This section records a search among 10 point defects in crystals that contain selenium for one with a change in volume per atom of 0.503 %, within 0.080 %. Each candidate was calculated in turn with SevenNet-l3i5+D3(BJ) in SevenNet. I start from the distances to the site's neighbours obtained in earlier calculations, which the table below gives for each candidate.

```
candidate    crystal structure                                                                defect  mean distance to neighbours (Å)
WMoSe2S2                 P-6m2                                            Te-doped, cell of 24 atoms                             2.71
SbAs5Te7Se2               P3m1                                             S-doped, cell of 45 atoms                             2.52
BiSb3Te3Se3                R3m                                            Cl-doped, cell of 30 atoms                             3.09
Cd3TeSe2                P6_3mc                                            Sb-doped, cell of 36 atoms                             2.83
GaCuSe2                  I-42d                                                                10% Tl                             2.67
GaInSe2                 P6_3mc  Ge-doped, −1.5% biaxial strain in the (0001) plane, cell of 32 atoms                             2.57
WSeS                      P3m1                                                                25% As                             2.54
Ga3InSe2S2                P3m1                                            Sb-doped, cell of 32 atoms                             2.59
ZrHf3Se5S3                P3m1                                            Sc-doped, cell of 36 atoms                             2.62
BaGa4Se7                    Pc                                             I-doped, cell of 24 atoms                             2.77
```

Among point defects in crystals that contain selenium, earlier results show that those with a larger distance to the site's neighbours mostly have a larger change in volume per atom. I used this to guide the choice. For the first candidate, Sb-doped Cd3TeSe2, the change in volume per atom is 1.099 %. Too high, so I looked for a smaller distance to the site's neighbours and took I-doped BaGa4Se7 (2.77 Å). The result is 3.955 %. Against the rule of thumb, I-doped BaGa4Se7 took the result further from the target. The distance to the site's neighbours alone does not decide the outcome, and the search goes on. Since the result is too high, the next candidate has a smaller distance to the site's neighbours. I chose S-doped SbAs5Te7Se2 (2.52 Å), which gives −0.410 %. A straight line through the last two results puts the target at a distance to the site's neighbours of about 2.57 Å. Of the remaining candidates, Ge-doped GaInSe2 comes nearest, at 2.57 Å. It gives 0.539 %. This is the crystal sought, with a value that matches 0.503 % within the tolerance.